Screening crystals that contain iridium by density of states near the Fermi level

The aim is to find, among 9 crystals that contain iridium, a crystal whose density of states near the Fermi level is 0.344 states/eV per atom within 0.020 states/eV per atom. We calculate one candidate after another, using PBE in SIESTA.

Each candidate comes with a known mean atomic mass, as listed below.

```json
[
  {"candidate": "MgIrAs2 (R3m)", "mean atomic mass (u)": 91.6},
  {"candidate": "Co4Ir (C2/m)", "mean atomic mass (u)": 85.6},
  {"candidate": "Ir4SiGe3 (I4mm)", "mean atomic mass (u)": 126.9},
  {"candidate": "Co2IrSi6 (I4/mmm)", "mean atomic mass (u)": 53.2},
  {"candidate": "TiIrSi2 (P2_1/m)", "mean atomic mass (u)": 74.1},
  {"candidate": "TiAlCoIr (Pmmm)", "mean atomic mass (u)": 81.5},
  {"candidate": "Al2Cd4CuIr (R3m)", "mean atomic mass (u)": 94.9},
  {"candidate": "IrTe2 (CdI2 type)", "mean atomic mass (u)": 149.1},
  {"candidate": "Al6CuIr (P-6m2)", "mean atomic mass (u)": 52.2}
]
```

Among crystals that contain iridium, a higher mean atomic mass has mostly gone together with a higher density of states near the Fermi level in earlier results. This helps us decide which candidate to try.

The first candidate is TiIrSi2, and its density of states near the Fermi level comes out as 0.563 states/eV per atom. To bring the result down, we choose Al6CuIr, whose mean atomic mass is lower at 52.2 u. The calculation gives 0.334 states/eV per atom. So this is the crystal in question, and no further candidates need to be checked.